Searching crystals that contain tin for a target volume per atom

Using Quantum ESPRESSO at the PBEsol level, I search 10 crystals that contain tin for a volume per atom of 9.0 Å³, with a tolerance of 0.6 Å³, calculating one candidate at a time. Below, the candidates are listed with their mean atomic mass, which is already known.

```
candidate              mean atomic mass (u)
SiGeSn2O8 (Imm2)                      38.84
Li2AuSn (F-43m)                       82.39
SiSn (R-3m)                           73.40
ZnSnTeSe (Pm)                         97.67
Cu2HgSnSe4 (I-42m)                    95.28
ZnCdSnO3 (P3m1)                       57.42
Cu2ZnSnSe4 (I-4)                      78.38
TiPtSn (half-Heusler)                120.55
ZrHf2SnO8 (Pmmm)                      57.91
Si2GeSnO8 (Immm)                      31.29
```

Since earlier results for crystals that contain tin mostly pair a higher mean atomic mass with a larger volume per atom, I use the mean atomic mass to pick which candidate to try.

A first calculation for ZnSnTeSe yields 28.0 Å³. The value lies above the target, so I select SiGeSn2O8, with a lower mean atomic mass of 38.84 u. I find 10.4 Å³. From a linear estimate based on the last two results, I expect the target near a mean atomic mass of 34.16 u. The nearest remaining candidate is Si2GeSnO8, at 31.29 u, which yields 9.3 Å³. This crystal is the one sought, as its value is close enough to 9.0 Å³ to meet the tolerance.